For Bi4AsBrO4 (C2/m) I look for the biaxial strain in the (001) plane at which the density comes to 8.715 g/cm³, within 0.020 g/cm³, using SevenNet-l3i5 calculations in SevenNet 0.13.0. The runs I have available cover -3, -2, -1 and 0 % and nothing in between.

I begin at 0 %, which gives 8.608 g/cm³.

The current result is too low. I use the fact that stretching a crystal usually lowers its density, so −2 % is the natural next step. It gives 8.851 g/cm³.

Drawing a straight line through the last two results, I expect the target near −0.9 %. I take the closest available setting, −1 %, and get 8.728 g/cm³.

That is within the tolerance, so I stop here.